# Ta2B (I4/mcm): setting the mean nearest-neighbour distance by share of B replaced by C

Goal: find the share of B replaced by C at which Ta2B (I4/mcm) has a mean nearest-neighbour distance of 2.4110 Å within 0.0010 Å, using MACE-MPA-0 calculations in MACE. At settings other than 0, 25, 50, 75 and 100 %, no runs can be done.

First run: 25 %, giving 2.4520 Å.

Since the value is too high and a single run cannot tell the direction, 75 % is tried next, giving 2.4116 Å. The target of 2.4110 Å is met within the tolerance, and the search is complete after two runs.